Among 12 films that contain aluminium, one is sought whose electron affinity equals 3.79 eV to within 0.06 eV. Candidates are calculated one by one with PBEsol in VASP. All structures had been relaxed with PBE before these calculations.

Earlier calculations give the band gap for every candidate. The values are as follows.

| candidate | crystal structure | film | band gap (eV) |
|---|---|---|---|
| AlInSbAs(11-20) | R3m | 6.5 Å | 0.2 |
| Al2Ga3P5(100) | I-4m2 | 7.8 Å | 1.2 |
| AlGa2In3As3P3(10-10) | P31m | 6.2 Å | 0.9 |
| Al4SbAsP2(010) | Cm | 6.1 Å | 0.2 |
| Al3AsN2(100) | Imm2 | 9.9 Å | 1.3 |
| Al2In3P5(11-20) | R3m | 6.1 Å | 0.7 |
| Sc2AlN3(10-10) | P-3m1 | 8.1 Å | 0.8 |
| AlAs(110) | zinc blende | 10.1 Å | 0.8 |
| Al3AsP2(100) | I-4m2 | 3.9 Å | 2.0 |
| InAlN2(11-20) | P3m1 | 10.0 Å | 1.0 |
| AlGaInAs3(010) | Imm2 | 4.2 Å | 1.3 |
| ScAlO3(100) | C2/m | 12.5 Å | 4.1 |

The choice is guided by earlier results for films that contain aluminium. In these, a larger band gap mostly accompanies a smaller electron affinity.

For the first candidate, AlAs(110), the calculated electron affinity is 4.60 eV. The value lies above the target. Next comes Al3AsP2(100), which has a larger band gap, namely 2.0 eV, and gives 3.80 eV. Al3AsP2(100) meets the target with 3.80 eV.